A search was made for the biaxial strain in the (001) plane that brought the in-plane stress of BN (zinc blende) to 7.906 GPa, within 2.000 GPa, using calculations with PBEsol in Quantum ESPRESSO. The calculations were restricted to -2, -1, +1 and +2 %, and no other settings were available.

The search began at −2 %, where the result was −19.177 GPa. The current value was too low, and because more stretching needs more tensile stress, the search turned to the side this implied. At +1 % the result was 8.581 GPa. The value was within the tolerance, so the search concluded after two runs.